The task: find, among 9 crystals of space group P-4m2, a crystal whose effective hole mass comes within 0.1 mₑ of 0.5 mₑ. SIESTA computes one candidate after the other with PBEsol.

From earlier calculations, the minimum direct gap of each candidate is known. The values are as follows.

```
candidate   minimum direct gap (eV)
ScTaO4                          2.8
Li12WMoN8                       2.9
Li12MoTeN8                      2.6
YTaO4                           2.8
Al3CuP2Se2                      0.9
Li12CrMoN8                      1.9
InBN2                           0.9
CsZrCuN2                        1.2
B2PN                            0.3
```

Earlier results for crystals of space group P-4m2 show that those with a larger minimum direct gap mostly have a larger effective hole mass as well. This trend guides the choice of candidates. We begin with ScTaO4, which gives 1.2 mₑ. Since the value lies above the target, we choose Li12CrMoN8 for its smaller minimum direct gap, 1.9 eV. Its result is 1.3 mₑ. Against expectation, Li12CrMoN8 takes the result further from the target. The minimum direct gap clearly does not settle everything, and the search goes on. To bring the value down, we try Al3CuP2Se2, with a minimum direct gap of 0.9 eV, which is smaller. It returns 0.5 mₑ. This crystal fits the target, and the search finishes after three runs.